For Bi2Te3 (R-3m), we search for the strain along [1-100] under uniaxial stress that brings the volume per atom to 34.67 Å³, allowing a deviation of 0.02 Å³. All runs use r2SCAN+D3(BJ) in VASP 6.6.1. Only the following settings are available for runs: -3.6, -2.4, -1.2 and 0 %.

We begin at 0 % and obtain 34.94 Å³.

Our current result is too high. We know that stretching a crystal usually gives it more volume, and this tells us to move to −2.4 %. There the value is 34.67 Å³. We have reached the target of 34.67 Å³ within the tolerance, which ends the search.